Target: an ionisation energy of 3.519 eV for C (diamond), within 0.030 eV. The setting varied is thickness of a hydrogen-capped film with (110) faces, and the ionisation energy is calculated with PBE using GPAW. Runs are available only at 3.8, 5, 6.3 and 7.5 Å.

Starting at 3.8 Å yields 3.862 eV. Too high at the extreme setting means every candidate left lies on one side of it. The next run uses 6.3 Å and returns 3.314 eV. The target lies between the results at 3.8 Å and 6.3 Å, so 5 Å, between the two, is next. It gives 3.505 eV. That is within tolerance of the target, so the search stops here.